Candidates from a set of 10 crystals that contain antimony are calculated in turn, with PBE+D4 in VASP 6.6.1, until one has a minimum optical phonon frequency within 4.00 cm⁻¹ of 50.93 cm⁻¹. Values of the volume per atom from earlier calculations are given below for all candidates.

<table>
<tr><th>candidate</th><th>structure</th><th>volume per atom (Å³)</th></tr>
<tr><td>NaLi2Sb</td><td>Heusler</td><td>19.38</td></tr>
<tr><td>CsLi2Sb</td><td>Heusler</td><td>27.55</td></tr>
<tr><td>GaSb</td><td>wurtzite</td><td>28.52</td></tr>
<tr><td>Li2AgSb</td><td>Heusler</td><td>16.96</td></tr>
<tr><td>Sb2Te3</td><td>R-3m</td><td>31.42</td></tr>
<tr><td>AlInSbAs</td><td>Pmm2</td><td>28.53</td></tr>
<tr><td>InAlSb2</td><td>P-4m2</td><td>31.83</td></tr>
<tr><td>RbLi2Sb</td><td>Heusler</td><td>24.87</td></tr>
<tr><td>B2SbAs</td><td>P-4m2</td><td>15.62</td></tr>
<tr><td>Li2CuSb</td><td>Heusler</td><td>15.30</td></tr>
</table>

Previous results for crystals that contain antimony relate the two properties. Those with a larger volume per atom mostly have a lower minimum optical phonon frequency, and this directs the choice.

Starting with InAlSb2, the result is 44.50 cm⁻¹. A value below the target calls for a smaller volume per atom. The choice is Sb2Te3, whose volume per atom is 31.42 Å³, and its result is 52.15 cm⁻¹. The target is reached with Sb2Te3, at 52.15 cm⁻¹, after two runs.